# Minimum direct gap of AlCl3 (C2/m) as a function of pressure

The aim here is to find the pressure at which AlCl3 (C2/m) has a minimum direct gap of 7.69 eV, give or take 0.02 eV. Each run uses G0W0@PBE in VASP. Structure relaxation was done separately, with PBE+D3(BJ), ahead of the calculations reported here. Runs can be done only at 0, 1, 2 and 4 GPa, and at no other settings.

At 0 GPa, the first result is 7.97 eV.

Run one used an extreme setting, and its value was too high. That leaves settings on one side only, and 2 GPa comes next, giving 7.69 eV. Close enough to 7.69 eV, so no further runs are needed.